# Finding the biaxial strain in the (0001) plane that gives TaWTe4 (P-6m2) the right mean nearest-neighbour distance

The aim here is to find the biaxial strain in the (0001) plane at which the mean nearest-neighbour distance of TaWTe4 (P-6m2) reaches 2.7539 Å, within 0.0008 Å. Calculations with rev-vdW-DF2 in VASP provide the answer. Runs are available at -3, -2, -1 and 0 % and at no other settings.

Starting at −2 %, the calculation returns 2.7586 Å. So far the result is too high. Physics offers a guide here: stretching a crystal usually moves its atoms apart. Following that hint, the next run uses −3 % and yields 2.7543 Å. With that, the target of 2.7539 Å is met within the tolerance, and two runs turned out to be enough.